### Screening crystals that contain arsenic by band gap

Here we go through 10 crystals that contain arsenic, calculating the band gap of one at a time with GLLB-SC in GPAW, until one reaches 2.479 eV within 0.080 eV. The structures used here come from an earlier relaxation with r2SCAN. The known mean atomic mass of each candidate is given in the following table.

| candidate | structure | mean atomic mass (u) |
|---|---|---|
| Al2GaAsP2 | Imm2 | 43.43 |
| In2AsP | P-4m2 | 83.88 |
| Ga7BAs8 | Pm | 68.64 |
| GaAl3As4 | P-43m | 56.29 |
| CoAsS | P2_13 | 55.30 |
| Al3SbAs2 | Cm | 58.76 |
| Ga8Sb2As3P3 | Pm | 69.94 |
| Al4SbAs2P | I-4 | 51.31 |
| AlGaSbAs | P3m1 | 73.35 |
| AsF3 | Fm-3m | 32.98 |

The choice is guided by a trend seen in earlier results for crystals that contain arsenic: a higher mean atomic mass mostly means a smaller band gap. First we calculate Al3SbAs2 and obtain 1.883 eV. This is too low, so we go to a crystal with a lower mean atomic mass: Al4SbAs2P, whose mean atomic mass is 51.31 u. It gives 1.978 eV. The result is below the target. Next is Al2GaAsP2, with a lower mean atomic mass of 43.43 u, which gives 2.497 eV. This crystal meets the target of 2.479 eV, so the search stops after three runs.